A band gap of 5.5 eV, within 0.2 eV, is wanted from one of 14 crystals of two elements. Calculations with DD-r2SCANH in VASP test the candidates one after another. HSE06 was used for the relaxation that preceded these calculations.

The mean atomic mass is already known for each candidate.

| candidate | structure | mean atomic mass (u) |
|---|---|---|
| ZrO2 | rutile | 41 |
| SiGe | zinc blende | 50 |
| Si3N4 | P31c | 20 |
| MgS | P4_2/mnm | 28 |
| ZnO | wurtzite | 41 |
| BeS | P4_2/mnm | 21 |
| ZnTe | wurtzite | 96 |
| SiC | P6_3mc | 20 |
| CdS | wurtzite | 72 |
| GeSe2 | I-42d | 77 |
| HgTe | P3_221 | 164 |
| ZrO2 | fluorite | 41 |
| SnSe2 | Fd-3m | 92 |
| LiN3 | R-3m | 12 |

Earlier results for crystals of two elements link the two properties: a higher mean atomic mass usually means a smaller band gap. We use this to choose.

SnSe2 is tried first. Its band gap is 1.3 eV. Since the value is too low, the next candidate has a lower mean atomic mass. That is LiN3, with 12 u. Its result is 7.0 eV. With a straight line through the last two results, we expect the target near a mean atomic mass of 33 u. We take MgS (28 u) and get 5.6 eV. So this crystal is the one. The search took three runs.